In this exercise, we search 15 crystals that contain nickel for one with a Young's modulus of 174.6 GPa, to within 6.0 GPa. Each candidate is calculated separately with SevenNet-0 in SevenNet 0.13.0. We start from the formation energy of each candidate, which earlier calculations provide. The values are collected below.

| candidate | structure | formation energy (eV/atom) |
|---|---|---|
| Ni2SiGe | Pmn2_1 | -0.402 |
| Fe2Ni2PdPt3 | Pmm2 | -0.087 |
| NiGe | CsCl type | -0.105 |
| NiSiGe | P4/nmm | -0.294 |
| NiPd2Sn | Pmmn | -0.382 |
| Zr3Ni2PdSi3 | P3m1 | -0.520 |
| FeCoNi2 | Pmmm | -0.012 |
| VFeCoNi | Pmmm | -0.149 |
| Rb4Ni3Pd3S8 | C2 | -0.748 |
| Al2NiCuPt | P3m1 | -0.575 |
| NiPdSiGe | P2_1/m | -0.461 |
| MnFeCo4Ni2 | P3m1 | 0.049 |
| FeCoNi2 | F-43m | -0.005 |
| Ni2PdPt | C2/m | 0.002 |
| NiPtSi | I-4m2 | -0.608 |

Earlier results for crystals that contain nickel show that those with a higher formation energy mostly have a higher Young's modulus. We use this to guide the choice.

We start with Fe2Ni2PdPt3. Its Young's modulus is 158.0 GPa. The result is below the target. We therefore pick a crystal with a higher formation energy, FeCoNi2 (Pmmm) (-0.012 eV/atom), and get 136.6 GPa. Unexpectedly, FeCoNi2 (Pmmm) lands further from the target than before. The formation energy alone does not decide the result. We keep searching. Since we are below the target, we move to a higher formation energy and try MnFeCo4Ni2, with a formation energy of 0.049 eV/atom. This gives 195.5 GPa. Fitting a straight line through the last two results, the target lies near a formation energy of 0.027 eV/atom. So we try Ni2PdPt, with a formation energy of 0.002 eV/atom, and obtain 170.7 GPa. That is close enough to the target of 174.6 GPa, so the search ends with this crystal after four runs.